### Picking a crystal by its volume per atom among crystals with the cubic perovskite structure

Which of these 11 crystals with the cubic perovskite structure has a volume per atom of 12.32 Å³, within 0.50 Å³? We calculate the volume per atom one candidate at a time with r2SCAN in the unnamed plane-wave code. The mean atomic mass of each candidate is already known and listed here.

| candidate | mean atomic mass (u) |
|---|---|
| CsPbF3 | 79.4 |
| SrCrO3 | 37.5 |
| PbZrO3 | 69.3 |
| RbMnF3 | 39.5 |
| BaFeO3 | 48.2 |
| RbGeI3 | 107.8 |
| SrGeO3 | 41.6 |
| TiInO3 | 42.1 |
| CaLiF3 | 20.8 |
| AlGaO3 | 28.9 |
| YTiO3 | 37.0 |

Earlier results for crystals with the cubic perovskite structure show that those with a higher mean atomic mass mostly have a larger volume per atom. We use this to choose the next candidate. First up is PbZrO3, which gives 14.39 Å³. Above the target, so a lower mean atomic mass is next: BaFeO3 with 48.2 u. Result: 12.22 Å³. The search stops with this crystal, since it is the one we were looking for.